Using PBEsol in Elk, we searched for the pressure that brings the minimum direct gap of AlN (wurtzite) to 4.317 eV, with a tolerance of 0.020 eV. All calculations start from structures that had previously been relaxed with PBE. Only the settings 0, 3, 6, 9 and 12 GPa were available for runs, and no values between them have been computed.

The first run, at 0 GPa, gave 3.949 eV.

After the first run, made at an extreme of the range, came out too low, the direction of the search was fixed, and the following run at 3 GPa produced 4.074 eV.

The last two runs, joined by a straight line, point to about 8.8 GPa. At 9 GPa, the nearest setting we could use, the calculation gave 4.305 eV.

This lies within the tolerance, so the search ended here after three runs.